## Screening films that contain arsenic for a target electron affinity

Among 11 films that contain arsenic, a crystal with an electron affinity of 4.69 eV, within 0.03 eV, was sought. Candidates were calculated one after another using PBEsol in GPAW. These calculations started from structures that had already been relaxed with PBE. The following values of band gap, one per candidate, came from earlier calculations.

| candidate | crystal structure | film | band gap (eV) |
|---|---|---|---|
| GaIn2SbAs2(010) | Imm2 | 19.6 Å | 0.2 |
| Al5GaAs6(10-10) | P31m | 12.1 Å | 1.3 |
| In3SbAsP(100) | Imm2 | 8.9 Å | 0.6 |
| Ga4SbAsP2(11-20) | – | 8 Å, As at the surface | 1.3 |
| Tl2Ag2AsCl(100) | Pmn2_1 | 6.9 Å | 0.8 |
| GaIn4As5(100) | Imm2 | 6.5 Å | 0.5 |
| AlInSbAs(11-20) | R3m | 8.8 Å | 0.9 |
| Al2GaAsP2(010) | Imm2 | 5.9 Å | 0.3 |
| Ga3Sb2As(11-20) | P3m1 | 6.4 Å | 0.2 |
| Al5Sb2As3(110) | – | 10 Å, Sb at the surface | 0.2 |
| Ga3AsP2(11-20) | P3m1 | 7.9 Å | 1.1 |

Among films that contain arsenic, a larger band gap had mostly gone with a smaller electron affinity in earlier results, and the choice was guided by this.

1. The search began with Al2GaAsP2(010), whose electron affinity came out as 5.01 eV.
2. Being too high, the value called for a crystal with a larger band gap. In3SbAsP(100), at 0.6 eV, was chosen and gave 4.04 eV.
3. A straight line through the last two results gave about 0.4 eV for the band gap at the target. The candidate left closest to this was GaIn4As5(100), at 0.5 eV, and it gave 4.40 eV.

Outcome of the search: no match. Following the results and the rule used to choose candidates, the band gap of the wanted crystal was expected to lie between 0.3 eV and 0.5 eV. No untried candidate was in that window. The closest value, 4.40 eV, came from GaIn4As5(100).